Search for a specified mean nearest-neighbour distance among crystals of space group Amm2

This memo describes a search among 9 crystals of space group Amm2 for one with a mean nearest-neighbour distance of 2.3925 Å, within 0.0100 Å. Candidates are calculated one by one with PBEsol in GPAW. Known values of the mean atomic mass for the candidates are as follows.

```
candidate  mean atomic mass (u)
TaReMoP3                   92.7
TaWSi3Ge                   86.9
Zn4Te2SeS                  78.5
FeWSi2                     74.0
Au2BrCl                   127.3
V2AsP                      51.9
NbS2F                      44.0
Ni2Ir4Ge3                 122.7
Ba3SnO4                    74.3
```

Within crystals of space group Amm2, earlier results show a larger mean nearest-neighbour distance for most of those with a higher mean atomic mass. This serves as a guide in choosing among the candidates. The first candidate is Zn4Te2SeS, whose mean nearest-neighbour distance comes out as 2.4431 Å. The result lies above the target, so FeWSi2 is taken next because of its lower mean atomic mass of 74.0 u. It gives 2.3935 Å. This crystal meets the target of 2.3925 Å within the tolerance and is the one sought.